### On the maximum atomic spin moment of crystals that contain silver and the search for a target value

A crystal with a maximum atomic spin moment of 0.9 μB within 0.1 μB is sought among 12 crystals that contain silver. The calculations, performed one candidate at a time, employ PBEsol in GPAW. The crystal structures entering these calculations had been optimized with PBE.

The density of states near the Fermi level of each candidate, known from earlier calculations, is listed below.

| candidate | DOS within 0.2 eV of the Fermi level (states/eV per atom) |
|---|---|
| CoAgRu2 (Pmmm) | 1.409 |
| CoAg2Pb (Heusler) | 1.328 |
| CeCuAgGe2 (I-4m2) | 1.462 |
| Co2Ag (CdI2 type) | 0.679 |
| CoAg (Cmmm) | 1.150 |
| CoAg (WC type) | 1.138 |
| CoAg (R-3m) | 1.102 |
| CoAg2Ru (Heusler) | 1.158 |
| AlCoAg2 (Heusler) | 1.201 |
| Mn2GaAg4Pb (R-3m) | 0.360 |
| CrAgWS4 (P2/m) | 0.339 |
| Mn2GaAg4Sn (R-3m) | 0.339 |

The choice of the next candidate is informed by earlier results for crystals that contain silver, in which the maximum atomic spin moment tends to be smaller where the density of states near the Fermi level is higher.

For the first candidate, CoAg (Cmmm), the calculation yields 1.8 μB. This result is too high, so a crystal with a higher density of states near the Fermi level is chosen next: CeCuAgGe2, with a density of states near the Fermi level of 1.462 states/eV per atom. It gives 0.7 μB. From a straight line through the last two results, a density of states near the Fermi level of about 1.405 states/eV per atom is expected to meet the target. The remaining candidate nearest to this is CoAgRu2, at 1.409 states/eV per atom, giving 0.9 μB. Accordingly, this is the crystal in question, and the search ends here.